Here we have 9 crystals of the Cu3Au type. We want one whose density is 3.077 g/cm³, give or take 0.500 g/cm³. The runs use LAK in VASP, one candidate at a time. The mean atomic mass is already known for every candidate. The table lists it.

| candidate | mean atomic mass (u) |
|---|---|
| PtRu3 | 125 |
| Ni3Si | 51 |
| ZnPt3 | 163 |
| FePd3 | 94 |
| ZnAl3 | 37 |
| InPt3 | 175 |
| ScAl3 | 31 |
| YSn3 | 111 |
| AgPt3 | 173 |

We choose the next candidate with a rule from earlier results. For crystals of the Cu3Au type, the density is mostly higher when the mean atomic mass is higher.

The search begins with ZnPt3, which gives 17.501 g/cm³. Too high. We need a lower mean atomic mass, so we take ZnAl3 (37 u). It gives 3.832 g/cm³. This lies above the target. So we move to a lower mean atomic mass. ScAl3 has 31 u and gives 3.036 g/cm³. With this crystal the search is complete.